### How a crystal with a target density of states near the Fermi level is picked out from films with (10-11) faces that contain germanium

The question is which of 8 films with (10-11) faces that contain germanium has a density of states near the Fermi level of 0.92 states/eV per atom, within 0.02 states/eV per atom. It is answered by calculating the density of states near the Fermi level of the candidates one by one, with PBEsol in the unnamed code. Before the search is started, the known values of mean nearest-neighbour distance for the candidates are listed, taken from earlier calculations.

```
candidate           crystal structure                     film  mean nearest-neighbour distance (Å)
NbCo6Ge6(10-11)                P6/mmm                    3.7 Å                               2.3026
GeSb2Te4(10-11)                  R-3m                    7.3 Å                               2.8171
Cu3Ge(10-11)                 P6_3/mmc                   12.2 Å                               2.4825
VCo6Ge6(10-11)                 P6/mmm                    3.7 Å                               2.2960
Ta18Al19Ge2(10-11)                  –  13 Å, Ge at the surface                               2.6255
Fe4GeSn3(10-11)                     –   8 Å, Ge at the surface                               2.4853
HfFe6Ge6(10-11)                P6/mmm                    7.5 Å                               2.4326
GeBi2Te2Se2(10-11)               R-3m                    7.1 Å                               2.7594
```

Earlier results for films with (10-11) faces that contain germanium show that those with a larger mean nearest-neighbour distance mostly have a lower density of states near the Fermi level. This is used to guide the choice of the next candidate.

A value of 0.44 states/eV per atom is obtained for GeBi2Te2Se2(10-11), the first candidate. This result is too low, so a crystal with a smaller mean nearest-neighbour distance is chosen next: HfFe6Ge6(10-11), whose mean nearest-neighbour distance is 2.4326 Å. It gives 0.92 states/eV per atom. The target, 0.92 states/eV per atom, is met within the tolerance, so the search ends with this crystal after two runs.